At which biaxial strain in its plane does the film height of MoS3 (single layer) reach 6.129 Å, within 0.005 Å? I answered this with PET-OMat-S+D3(BJ) calculations in UPET. The only settings available for runs are -0.5, 0, +0.5 and +1 %.

The first run, at 0 %, gives 6.158 Å.

Since the result is too high and I could not yet tell which way to move, I tried +0.5 %: 6.131 Å.

This meets the target of 6.129 Å within the tolerance, and I stopped after two runs.